## A search over strain along [0001] under uniaxial stress for the wanted maximum zone-centre phonon frequency without LO shift of BN (wurtzite)

Take BN (wurtzite). We change its strain along [0001] under uniaxial stress until the maximum zone-centre phonon frequency without LO shift is 1106.40 cm⁻¹, within 1.00 cm⁻¹. The calculations are PBE+D3(BJ), done in the unnamed code. There are runs at 0, +1, +2 and +3 %. Those are the only settings we can use.

We start at +1 %. The result is 1113.50 cm⁻¹. Too high. With only one point, the direction is unclear. A second run at 0 % gives 1120.73 cm⁻¹. Draw a straight line through the last two runs. It hits the target at about +2.0 %. The nearest setting we can use is +2 %, and it gives 1106.36 cm⁻¹. This is close enough to 1106.40 cm⁻¹. We are done, after three runs.

Here are all the runs from above, in the order they were made.

```
strain (%)  max. phonon at Γ, no LO shift (cm⁻¹)
1                                        1113.50
0                                        1120.73
2                                        1106.36
```